## Searching crystals of four elements for a target density

Here the question is which of 12 crystals of four elements gives a density of 7.5 g/cm³. A deviation of 0.2 g/cm³ is allowed. The density is calculated candidate by candidate, using PET-OMAD-S in UPET. The table below shows the known mean atomic mass of each candidate.

```
candidate	structure	mean atomic mass (u)
Ga2In3AsN6	P3m1	53.6
Hg4SnTe4Se	R3m	151.0
GaInB2N4	P3m1	32.8
Ti2TaMoSi4	Pmm2	60.6
Y6SiPbC2	P4/mmm	79.3
HfTiSiGe	Cmm2	81.8
CaZrPN	R3m	44.1
Lu2ScGaO6	P-6m2	56.1
AlGaInSb3	P3m1	96.1
Sc3GaInN5	I4mm	38.9
Sc6AlInN8	Pmm2	32.7
Ta2Nb2CN3	Cmm2	75.2
```

Among crystals of four elements, a higher mean atomic mass mostly goes with a higher density. Earlier results show this. We use it to pick the next candidate.

Start with Sc6AlInN8. The calculation gives 4.9 g/cm³. That is too low. So the next crystal should have a higher mean atomic mass. The choice is Ta2Nb2CN3, with a mean atomic mass of 75.2 u. It gives 11.6 g/cm³. Use a straight line through the two latest results. It suggests a mean atomic mass of about 49.2 u. The nearest candidate left is Ga2In3AsN6, at 53.6 u. It gives 6.4 g/cm³. Draw a straight line through the last two results. It reaches the target near a mean atomic mass of 58.2 u. The closest remaining candidate is Lu2ScGaO6, with 56.1 u. Its result is 7.4 g/cm³. This crystal meets the target of 7.5 g/cm³. The search is complete.